I want to know at what biaxial strain in the (0001) plane the mean nearest-neighbour distance of ZrTiMn2O6 (R3) comes to 2.0048 Å, within 0.0010 Å, and I determine this from rigid-ion Morse calculations run in LAMMPS. I can run the calculation at 0, +1.2, +2.4 and +3.6 % and at no other setting.

Starting point: +3.6 %, with a result of 2.0278 Å. The value so far is too high. Since stretching a crystal usually moves its atoms apart, I moved to +1.2 %, which gave 2.0117 Å. A linear estimate from the last two points puts the target near +0.2 %. I ran the closest setting, 0 %, and got 2.0042 Å. This is close enough to the target of 2.0048 Å, and the search ends after three runs.